**Finding the biaxial strain in the (10-10) plane that gives TaCuN2 (R-3m) a chosen mean nearest-neighbour distance**

Which biaxial strain in the (10-10) plane gives TaCuN2 (R-3m) a mean nearest-neighbour distance of 1.9118 Å, within 0.0030 Å? We find out by calculation with r2SCAN in VASP 6.6.1. Only the settings -1.6, -0.8, 0, +0.8 and +1.6 % are open to us.

The first run, at −1.6 %, gives 1.8853 Å.

At this point the value is too low. A known fact helps here: stretching a crystal usually moves its atoms apart. It points the search toward 0 %. The value for 0 % is 1.9124 Å.

That result is close enough to the target of 1.9118 Å. The search stops here.